Calculations with SevenNet-l3i5 in SevenNet were made, one candidate at a time, to find which of 10 crystals that contain selenium reached a maximum zone-centre phonon frequency without LO shift of 343.75 cm⁻¹, within 7.00 cm⁻¹. The table below gives the mean atomic mass of every candidate, which was known beforehand.

| candidate | structure | mean atomic mass (u) |
|---|---|---|
| Ga2NiSe2S2 | C2 | 60.0 |
| KNa2Se3 | Amm2 | 53.7 |
| ZrSe2 | P4_2/nmc | 83.1 |
| TiPbSeO2 | P4/mmm | 73.2 |
| MgZn2SeS2 | P3m1 | 49.7 |
| Mg3Cd2Te3Se2 | Cm | 83.8 |
| Zn2Cd2Te3Se | R3m | 102.2 |
| Cu2SeO | R-3m | 55.5 |
| BeCd2Se2S | I-4m2 | 70.6 |
| Hg5Te3Se2 | R3m | 154.4 |

In selecting candidates, I relied on the trend found earlier for crystals that contain selenium: those with a higher mean atomic mass mostly showed a lower maximum zone-centre phonon frequency without LO shift.

1. First, Ga2NiSe2S2 was calculated, with a result of 318.34 cm⁻¹.
2. The value fell short of the target, and KNa2Se3, whose mean atomic mass of 53.7 u was lower, was calculated next. It gave 241.97 cm⁻¹.
3. Contrary to the rule of thumb, KNa2Se3 moved the result away from the target. The mean atomic mass evidently did not decide the outcome on its own, and the search went on. To bring the value up, the search moved to a lower mean atomic mass: MgZn2SeS2, with 49.7 u, gave 343.98 cm⁻¹.

This crystal met the target within the tolerance, which concluded the search after three runs.